Volume per atom of Au2Pb (cubic Laves) as a function of biaxial strain in the (110) plane

For Au2Pb (cubic Laves), the aim is a volume per atom of 20.85 Å³ within 0.04 Å³, reached by varying the biaxial strain in the (110) plane. The runs use LDA in SIESTA. Runs can be carried out at 0, +1.2, +2.4 and +3.6 %, and at no other setting.

Starting at 0 %, the calculation returns 20.62 Å³. The value obtained so far is too low. Since stretching a crystal usually gives it more volume, the next run uses +2.4 %, which gives 21.07 Å³. A linear estimate from the last two results places the target near +1.2 %. The closest setting available, +1.2 %, yields 20.85 Å³. With the result inside the tolerance, the search is complete after three runs.

The table below collects the runs described above in chronological order.

<table>
<tr><th>strain (%)</th><th>volume per atom (Å³)</th></tr>
<tr><td>0</td><td>20.62</td></tr>
<tr><td>2.4</td><td>21.07</td></tr>
<tr><td>1.2</td><td>20.85</td></tr>
</table>